## Setting the mean nearest-neighbour distance of Na5BrCl4 (R-3m) by biaxial strain in the (0001) plane

For Na5BrCl4 (R-3m), the biaxial strain in the (0001) plane is varied until the mean nearest-neighbour distance lies within 0.0010 Å of 2.8042 Å. The mean nearest-neighbour distance at each setting is calculated with PBEsol in VASP. Runs are available only at -2.25, -1.5, -0.75 and 0 %.

Run 1 at -0.75 %: 2.8119 Å. The current value is too high, and stretching a crystal usually moves its atoms apart. This points to -1.5 % as the next setting. It gives 2.8040 Å. The search is complete after two runs, since this value is within the tolerance.